### Finding a target effective electron mass among crystals that contain calcium

Among 8 crystals that contain calcium, we want one whose effective electron mass is 0.449 mₑ, within 0.010 mₑ. The effective electron mass comes from AM05 calculations in SIESTA, one crystal at a time.

Earlier calculations provide one more number per candidate, the band gap. See the table.

```
candidate,band gap (eV)
CaTiO3 (Amm2),2.165
Ca3AsCl3 (Pm-3m),1.826
Cs4RbCa2As3 (I4/mmm),0.364
Ca3PCl3 (Pm-3m),1.768
CaSeO4 (I4_1/a),2.789
CaGeN2 (R-3m),0.830
CaSn2PbO6 (P4/mmm),0.949
CaTe (rock salt),1.623
```

Earlier results for crystals that contain calcium show a pattern. Those with a larger band gap mostly have a larger effective electron mass. This guides our choice.

The search begins with CaTe, which gives 0.318 mₑ. This is too low. So we pick a crystal with a larger band gap: CaTiO3, with 2.165 eV. It gives 0.668 mₑ. A straight line through the last two results puts the target at a band gap of about 1.826 eV. Of the crystals left, Ca3AsCl3 comes nearest, with 1.826 eV. It gives 0.419 mₑ. Result of the search: none. The wanted crystal should have a band gap above 1.826 eV and below 2.165 eV. This follows from the search rule and the results so far. But no candidate we have not yet tried is in that range. The closest we got was 0.419 mₑ, for Ca3AsCl3.